For HfTiSi4 (F222), the question is which biaxial strain in the (001) plane yields an in-plane stress of 3.78 GPa, within 0.70 GPa. The answer is sought through MACE-MPA-0 calculations performed with MACE. The admissible settings are limited to -2.4, -1.2, +1.2 and +2.4 %.

The run at -1.2 % returns -4.12 GPa.

At this stage the result is too low. It is known that more stretching needs more tensile stress. The search therefore moves to +1.2 %, where the value is 3.60 GPa.

The value is sufficiently close to the target of 3.78 GPa, and the search is complete after two runs.